## Matching a desired minimum direct gap within a set of crystals that contain silicon

The question here is which of 12 crystals that contain silicon has a minimum direct gap of 2.820 eV, within 0.100 eV. The minimum direct gap is calculated one candidate at a time with PBEsol in the unnamed code.

Each candidate's mean atomic mass, which is known beforehand, is given below.

```
candidate,structure,mean atomic mass (u)
HfSi3Ge2N8,Pm,37.1
Li4Mg2SiGeO8,Pm,19.1
SiGeO4,P-3m1,27.5
SiGe,Pmma,50.4
Mg3CdSiSnO8,R3m,32.9
HfSiO4,Pmn2_1,45.1
HfSi4GeN8,Pm,34.0
Ti2Pt2SiGe,P-4m2,97.8
MnSiN2,Pna2_1,27.8
SiC2N4,Pn-3m,15.4
Li2La2Si3O10,I4/mmm,31.5
TiSi3Sn2O12,P2,31.2
```

In earlier results for crystals that contain silicon, crystals with a higher mean atomic mass were mostly found to have a smaller minimum direct gap. This is taken into account when selecting the next candidate.

We start with TiSi3Sn2O12, which gives 3.435 eV. That is above the target, so we choose HfSiO4, whose mean atomic mass of 45.1 u is higher. It gives 2.879 eV. It matches the target of 2.820 eV within the tolerance, and the search stops after two runs.